Which of the films with (11-20) faces that contain phosphorus has the wanted electron affinity

Using r2SCAN in VASP, candidates from 13 films with (11-20) faces that contain phosphorus are calculated one after the other until one has an electron affinity within 0.060 eV of 4.009 eV.

The table below collects the band gap of each candidate, known from previous calculations.

| candidate | crystal structure | film | band gap (eV) |
|---|---|---|---|
| GaP(11-20) | wurtzite | 7.7 Å | 2.029 |
| GaIn4P5(11-20) | R3m | 6.1 Å | 0.903 |
| AlGaAsP(11-20) | P3m1 | 5.9 Å | 1.316 |
| Al2GaIn2P5(11-20) | R3m | 6.0 Å | 0.893 |
| CaCuP(11-20) | P6_3/mmc | 4.0 Å | 1.151 |
| In5As4P(11-20) | R3m | 6.4 Å | 0.776 |
| NaSnP(11-20) | P6_3mc | 3.9 Å | 0.964 |
| Al3AsPN(11-20) | P3m1 | 5.5 Å | 0.978 |
| AlGa3InP5(11-20) | R3m | 3.9 Å | 2.274 |
| InBP2(11-20) | R3m | 7.3 Å | 0.799 |
| AlGa2In2P5(11-20) | R3m | 4.0 Å | 2.235 |
| AlGaPN(11-20) | P3m1 | 3.5 Å | 2.806 |
| In2AsP(11-20) | R3m | 8.5 Å | 1.385 |

Guiding the choice: in earlier results for films with (11-20) faces that contain phosphorus, those with a larger band gap mostly had a smaller electron affinity.

Starting with GaIn4P5(11-20), the result is 4.571 eV.

Above target, so the next pick is In2AsP(11-20), whose band gap, 1.385 eV, is larger. Result: 3.916 eV.

The two most recent results, joined by a straight line, point to a band gap of roughly 1.317 eV. AlGaAsP(11-20), with 1.316 eV, is the nearest remaining candidate, and its calculation gave 4.424 eV.

Ending the search at this point. The runs made so far, read together with the search rule, place the band gap of the wanted crystal between 1.316 eV and 1.385 eV. No candidate left untried has a band gap in that interval. The nearest we came was In2AsP(11-20)'s value of 3.916 eV.